The aim is to find which of 13 crystals that contain indium has an elastic constant C12 of 117.37 GPa, within 4.00 GPa. The elastic constant C12 is calculated for one candidate at a time with PET-OMat-S in UPET 0.3.1. The candidates and their volumes per atom, taken from earlier calculations, are as follows.

| candidate | volume per atom (Å³) |
|---|---|
| InAgSn (P3m1) | 24.09 |
| InAu4Sn2Sb (I4/mmm) | 23.86 |
| In3Ni2Au3Pd4 (P3m1) | 16.62 |
| In2Cu9Sn (P-3m1) | 14.36 |
| InTlTe2 (I4/mcm) | 34.90 |
| LiInTe2 (R3m) | 34.03 |
| InPt5Pb (P4/mmm) | 18.61 |
| InNiCu2 (F-43m) | 13.77 |
| TiInN2 (P4/mmm) | 11.47 |
| AlGa3InP5 (R3m) | 21.93 |
| InAgSe2 (R-3m) | 23.03 |
| Al2InAs2P (I-4m2) | 24.37 |
| InAuSb2 (R3m) | 32.95 |

Among crystals that contain indium, earlier calculations indicate that those with a larger volume per atom generally have a lower elastic constant C12, and the selection was made on this basis.

For the first candidate, InNiCu2, the elastic constant C12 comes out as 128.68 GPa.

This result is too high, so a crystal with a larger volume per atom is taken next: In3Ni2Au3Pd4, with 16.62 Å³. It gives 118.57 GPa.

As the result lies within the tolerance, the search ended with this crystal.